At which biaxial strain in the (110) plane does the density of GaSb (zinc blende) reach 5.332 g/cm³, within 0.010 g/cm³? I answer this with PBEsol calculations in CP2K 2026.2. The available settings are -0.75, 0, +0.75 and +1.5 %. I cannot run the calculation at any other value.

The run at 0 % comes first and gives 5.415 g/cm³. The value so far is too high. Since stretching a crystal usually lowers its density, I moved to +1.5 %, which gave 5.298 g/cm³. From the last two runs, a linear estimate gives roughly +1.06 %. I use +0.75 %, as close as the settings allow, and get 5.357 g/cm³. The search ends without a match. The target of 5.332 g/cm³ lies between the results for +0.75 % and +1.5 %, two neighbouring settings, but neither result is within the tolerance. The closest is +0.75 %, with 5.357 g/cm³. A straight line between the two results reaches the target at about +1.07 %.